Target mean nearest-neighbour distance for SrAg2Si2 (I4/mmm): a search over biaxial strain in the (001) plane

The aim of this search is to find the biaxial strain in the (001) plane at which the mean nearest-neighbour distance of SrAg2Si2 (I4/mmm) reaches 2.646 Å, within 0.002 Å. Each setting is checked by a calculation with PBEsol in VASP. Runs are possible only at the following settings: -2, -1, 0, +1 and +2 %.

A first calculation at −1 % yields 2.621 Å. It is known that stretching a crystal usually moves its atoms apart. With the value so far too low, the workflow continues on the side this indicates and calculates 0 %, which yields 2.629 Å. Following a straight line through the previous two runs, the target should lie near +2.1 %. The nearest setting that can be used is +2 %, and it yields 2.646 Å. This result lies within the tolerance around the target of 2.646 Å, so the search stops here after three runs.